The task was to find, by calculation with PBEsol in VASP, the biaxial strain in the (001) plane at which VAlFe2 (Heusler) has a maximum zone-centre phonon frequency without LO shift of 401.0 cm⁻¹ within 0.7 cm⁻¹. Keep in mind that we can run it at -1, -0.5, 0, +0.5 and +1 %, and at no other setting.

The first setting tried was 0 %, and it gave 389.9 cm⁻¹. This is below the target, but a single run doesn't show which way to move. A second run at +0.5 % gave 388.6 cm⁻¹. Since the last step took the result further from the target, the next run was at -0.5 %, in the opposite direction. It gave 395.5 cm⁻¹. The linear estimate from the two latest runs is about -1.30 %. At -1 %, the nearest setting available, the result was 400.9 cm⁻¹. This result is close enough to 401.0 cm⁻¹, so no further runs are needed. The search took four runs in total.